The task was to find a crystal with a minimum direct gap of 4.63 eV, within 0.20 eV, among 9 crystals that contain lanthanum. Calculations used revPBE in FLEUR MaX-R8.1, one crystal after another. The geometries came from an earlier relaxation with PBEsol. The table below lists the known mean atomic mass of each candidate.

<table>
<tr><th>candidate</th><th>structure</th><th>mean atomic mass (u)</th></tr>
<tr><td>La2ScGaO6</td><td>Fm-3m</td><td>48.8</td></tr>
<tr><td>LaSF</td><td>P4/nmm</td><td>63.3</td></tr>
<tr><td>LaTeF</td><td>P4/nmm</td><td>95.2</td></tr>
<tr><td>La2ScInO6</td><td>Fm-3m</td><td>53.4</td></tr>
<tr><td>LaYAl2O6</td><td>R32</td><td>37.8</td></tr>
<tr><td>La2ScBiO6</td><td>Fm-3m</td><td>62.8</td></tr>
<tr><td>LaOF</td><td>P4/nmm</td><td>58.0</td></tr>
<tr><td>LaYO3</td><td>P3m1</td><td>55.2</td></tr>
<tr><td>LaScO3</td><td>P6_3/mmc</td><td>46.4</td></tr>
</table>

For crystals that contain lanthanum, earlier data linked mean atomic mass and minimum direct gap. A higher mean atomic mass mostly came with a smaller minimum direct gap. That guided which candidate we tried. The search began with La2ScGaO6, which gave 3.28 eV. This was too low. We picked LaYAl2O6, with a lower mean atomic mass of 37.8 u. The result was 4.66 eV. That was within the tolerance, so this crystal was the one sought. No more crystals were tried.